Our task is to find the strain along [001] under uniaxial stress that brings the volume per atom of Sc2Ga5InN8 (P-42m) to 11.97 Å³, within 0.01 Å³. Each trial is a calculation with GFN1-xTB, run in tblite. Not every setting can be computed. The runs are limited to -2, -1, 0, +1 and +2 %.

The search begins at −1 %, and this run gives 11.88 Å³.
Here the result is too low. Since stretching a crystal usually gives it more volume, we can tell where to look rather than guess. The next run uses +1 %, and it yields 11.97 Å³.
The result lies within the tolerance, so no further runs are needed.